### Search among crystals that contain boron for a given estimated Vickers hardness

I am looking for a crystal among 9 crystals that contain boron whose estimated Vickers hardness is 21 GPa, give or take 1 GPa. Each candidate is calculated separately with GFN1-xTB in tblite. The candidates and their mean nearest-neighbour distances, taken from earlier calculations, are listed below.

```
candidate,mean nearest-neighbour distance (Å)
B4SbP3 (P-43m),2.0217
GaB3P2N2 (Cm),1.7686
B8P3N5 (Cm),1.6731
Al4GaInB2P8 (Pm),2.2471
B4P3N (P-43m),1.8011
BP (wurtzite),1.9789
B2PN (I-42d),1.7202
BP (R-3m),1.8541
B7As2P3N2 (Imm2),1.8734
```

Earlier results for crystals that contain boron show that those with a larger mean nearest-neighbour distance mostly have a lower estimated Vickers hardness. This relation guides the choice among the candidates. For B8P3N5, the first candidate, I get 32 GPa. Above the target, so next comes B7As2P3N2, whose mean nearest-neighbour distance is larger at 1.8734 Å. It gives 21 GPa. This crystal meets the criterion, so I stopped after two runs.